## Selecting one of the crystals that contain phosphorus by its maximum zone-centre phonon frequency without LO shift

Among 12 crystals that contain phosphorus, we look for one with a maximum zone-centre phonon frequency without LO shift of 648 cm⁻¹ ± 30 cm⁻¹. Candidates are calculated one by one with LDA in SIESTA 5.4.2.

The table lists the bulk modulus of each candidate, taken from earlier calculations.

| candidate | structure | bulk modulus (GPa) |
|---|---|---|
| Mg3AsP | Pmm2 | 53.07 |
| B2PN | P-6m2 | 101.34 |
| NaCaP | P-62m | 50.18 |
| Mg2PBr | R3m | 33.43 |
| Al2PN | R3m | 117.10 |
| In3AuP2Te2 | P-4m2 | 62.95 |
| B2PN | P3m1 | 227.44 |
| In4Sb3P | P-43m | 52.17 |
| MgAgP | P-62m | 97.08 |
| B2PN | R3m | 226.72 |
| Ba2TaPO6 | P4/mmm | 156.42 |
| Mg2ZnAsP | P3m1 | 69.77 |

In earlier results on crystals that contain phosphorus, the maximum zone-centre phonon frequency without LO shift was mostly higher for those with a higher bulk modulus. This trend guides the choice. We begin with MgAgP. Its maximum zone-centre phonon frequency without LO shift comes out as 316 cm⁻¹. Since the value falls short of the target, we pick Ba2TaPO6, with a higher bulk modulus of 156.42 GPa. Its result is 647 cm⁻¹. With this result, the crystal fits the target of 648 cm⁻¹, and no further candidates are needed. The search took two runs.